Search over biaxial strain in the (0001) plane for a target band gap in Na3I2Cl (P-3m1)

At which biaxial strain in the (0001) plane does the band gap of Na3I2Cl (P-3m1) come to 3.523 eV, within 0.008 eV? Calculations with PBE+D3 in GPAW give the answer. Calculations are available only at the following settings: -1.5, 0, +1.5 and +3 %.

Starting at 0 %, we obtain 3.435 eV. The result is below the target. A single run does not tell us the direction, so a second one follows at +3 %, giving 3.522 eV. That is close enough to the target of 3.523 eV, and the search ends after two runs.